The search covers 12 crystals that contain tellurium and looks for a maximum atomic spin moment of 1.49 μB ± 0.06 μB. Each candidate gets its own LDA calculation in GPAW 26.7.0. Structure relaxation precedes these calculations and uses PBE+D3(BJ).

Each candidate already has a calculated density of states near the Fermi level. The values are these:

| candidate | structure | DOS within 0.2 eV of the Fermi level (states/eV per atom) |
|---|---|---|
| HfVPtTe6 | P3m1 | 0.51 |
| ZrVTe2Se2 | Pm | 0.61 |
| ScVTe4 | P-6m2 | 0.69 |
| VInTe4 | P2/m | 0.79 |
| TiTeS | P-6m2 | 0.83 |
| V2TeSeS2 | P3m1 | 0.97 |
| VReTeS3 | P3m1 | 0.89 |
| VWTeS3 | P3m1 | 0.56 |
| VPt2Te6 | C2/m | 0.62 |
| ReMoTe4 | P-6m2 | 0.64 |
| VPt2Te2Se4 | P-3m1 | 0.51 |
| TiVTe4 | P2/m | 0.68 |

Earlier results for crystals that contain tellurium show a trend: as the density of states near the Fermi level grows, the maximum atomic spin moment mostly falls. This trend steers the choice of the next candidate.

1. We start with VInTe4. Its maximum atomic spin moment comes out as 0.00 μB.
2. The value is too low. Next comes HfVPtTe6, with a lower density of states near the Fermi level of 0.51 states/eV per atom, and it gives 1.46 μB.

The result matches the target of 1.49 μB within the tolerance. This is the crystal the search looks for.